Strain along [010] under uniaxial stress needed for a chosen transverse strain in NiPtSiGe (Pm)

We look for the strain along [010] under uniaxial stress at which NiPtSiGe (Pm) has a transverse strain of −0.21 %. A deviation of up to 0.06 % is accepted. Each run is a PET-OMat-S calculation with UPET. The list of possible settings is fixed: -1.5, -0.75, +0.75 and +1.5 %. Runs at other settings are not possible.

Run 1 is at +1.5 % and gives −0.51 %. The last result is too low. The relevant physics is that a crystal that is stretched in one direction usually shrinks across it. −0.75 % lies on the side this suggests. Its result is 0.40 %.

A straight line through the last two points hits the target near +0.76 %. Running at +0.75 %, the closest setting, gives −0.21 %. The result falls within the tolerance. The search is done, with three runs in total.